The task is to find the thickness of a film with (001) faces at which the minimum direct gap of MgO (rock salt) reaches 3.627 eV, within 0.010 eV. This is determined by calculations with PW91 in GPAW 26.7.0. The crystal structures had been relaxed with PBE before these calculations. Calculations are available only at the following settings: 4.3, 8.5, 12.8 and 17 Å.

The search starts at 8.5 Å, with a result of 3.533 eV. The value is too low, and the direction of change is not yet known, so a second run is made at 17 Å, giving 3.634 eV. The result is within the tolerance, so no further runs are needed. Total: two runs.